The question is at which pressure the density of Nb4AlC3 (P6_3/mmc) reaches 7.158 g/cm³, within 0.010 g/cm³. I answer it with PBEsol calculations in VASP. Only the following settings can be run: 0, 2, 4 and 8 GPa.

At 0 GPa the result is 7.098 g/cm³.

Status: the value is too low. From physics, pressure raises the density. I therefore ran 2 GPa next, which returned 7.158 g/cm³.

This is close enough to the target of 7.158 g/cm³, and the search ends after two runs.